Here's the question: at which pressure does the lattice parameter a of ZnCd2S3 (Imm2) reach 3.93 Å, to within 0.01 Å? We answer it with PET-OMat-S calculations in UPET 0.3.1. The runs available to us cover 0, 1.5, 3 and 6 GPa, and nothing in between.

We start at 0 GPa and get 4.06 Å. We are too high at this point. The physics helps here: pressure usually shortens the lattice parameters. So we move to 3 GPa, and that gives 3.99 Å. A straight line through the last two runs hits the target at about 5.6 GPa. The nearest available setting is 6 GPa, and there we get 3.93 Å. So 6 GPa is our answer, with 3.93 Å, found in three runs.